This search concerned the pressure needed for Si2Ge3Sn3 (P3m1) to reach a mean nearest-neighbour distance of 2.528 Å, within 0.003 Å. The mean nearest-neighbour distance was calculated with PBEsol, using GPAW 26.7.0. Runs could be performed only at 0, 1.5, 3 and 6 GPa.

The first run, at 3 GPa, gave 2.491 Å.
The result up to this point had been too low. As pressure usually brings the atoms closer together, 0 GPa lay on the side that should correct this, and it gave 2.527 Å.
The search was therefore finished, having reached 2.528 Å within the tolerance.